We want to find the strain along [0001] under uniaxial stress at which Ti2GeC (P6_3/mmc) has a volume per atom of 12.905 Å³, to within 0.009 Å³, using PBEsol calculations in GPAW. Calculations are available only at the following settings: -2.25, -1.5, -0.75 and 0 %.

We begin at -0.75 % and obtain 12.977 Å³. The value so far is too high. Since stretching a crystal usually gives it more volume, the next setting to try is -1.5 %, which gives 12.932 Å³. The last two runs, joined by a straight line, suggest about -1.95 %. We therefore try -2.25 %, the nearest available setting, which gives 12.888 Å³. Between -2.25 % and -1.5 % the result passes through 12.905 Å³, but no available setting lies close enough to it. The best we can offer is -2.25 %, which gives 12.888 Å³. If the results change linearly between the two settings, the target would be met at about -1.96 %.